Strain along [100] under uniaxial stress as a control parameter for the volume per atom of TiCu (P4/nmm)

This section determines which strain along [100] under uniaxial stress brings the volume per atom of TiCu (P4/nmm) to 14.51 Å³ within 0.01 Å³, using PBE in GPAW 26.7.0. Calculations are available only at -1.6, -0.8, 0, +0.8 and +1.6 %.

Beginning at 0 %, the calculation returns 14.48 Å³. So far the value is too low. It is known that stretching a crystal usually gives it more volume. The next run accordingly used +0.8 % and obtained 14.51 Å³. This lies within the tolerance, and the search ends after two runs.